### Search over strain along [001] under uniaxial stress for a target transverse strain of ZrPt4MoSi6 (Pm)

For ZrPt4MoSi6 (Pm), the question is which strain along [001] under uniaxial stress gives a transverse strain of −0.243 % within 0.050 %. Each run is a PBEsol calculation in VASP 6.6.1. Calculations are available only at -1.5, -0.75, +0.75 and +1.5 %.

A first calculation at +1.5 % yields −0.459 %. The value so far is too low. Since a crystal that is stretched in one direction usually shrinks across it, the next run uses +0.75 %, which gives −0.233 %. The result lies within the tolerance, and the search stops here.